**Setting the mean nearest-neighbour distance of MgZn4SeS4 (R3m) by means of the strain along [0001] under uniaxial stress**

The question here is at which strain along [0001] under uniaxial stress the mean nearest-neighbour distance of MgZn4SeS4 (R3m) reaches 2.4215 Å, within 0.0020 Å. I answered it with MACE-MPA-0 calculations in MACE. Only a fixed set of settings could be run, namely 0, +1.5, +3 and +4.5 %.

The first run, at 0 %, gave 2.3907 Å. The last result was too low, and because stretching a crystal usually moves its atoms apart, the following run used +1.5 %. It returned 2.4044 Å. A linear estimate from the last two results puts the target near +3.4 %. I used the closest available setting, +3 %, which gave 2.4171 Å. That step moved toward the target without reaching it. The next run, further on at +4.5 %, gave 2.4219 Å. This falls within the tolerance, and the search was complete. Interpolating between the runs, exactly 2.4215 Å would be reached at about +4.38 %.